For RuWO5 (Amm2), we ask which biaxial strain in the (100) plane gives a volume per atom of 13.49 Å³, with a tolerance of 0.04 Å³, and answer it with PET-OMat-S runs in UPET. Runs can be performed at -1.5, -0.75, 0, +0.75 and +1.5 %, but not at any intermediate setting.

Our first run is at 0 % and gives 13.38 Å³. Because stretching a crystal usually gives it more volume, a value that is too low points toward +0.75 %. That run gives 13.58 Å³. The target of 13.49 Å³ lies between the results for 0 % and +0.75 %, which are neighbouring settings, but neither is within the tolerance. The closest is +0.75 %, with 13.58 Å³. A straight line between the two results reaches the target at about +0.41 %.